At which share of Au replaced by In does the distance to the site's neighbours of Au (fcc) reach 2.875 Å, within 0.001 Å? We answer this with LDA calculations in Quantum ESPRESSO. The accessible settings are restricted to 0, 3.7, 6.25 and 12.5 %.

We start at 3.7 % and obtain 2.870 Å. Too low, but a single point leaves the direction open, so a second run follows at 12.5 %. It yields 2.884 Å. From a straight line through the last two runs, the target lies near 6.8 %. Running at the nearest setting, 6.25 %, yields 2.875 Å. This lies within the tolerance, and the search ends after three runs.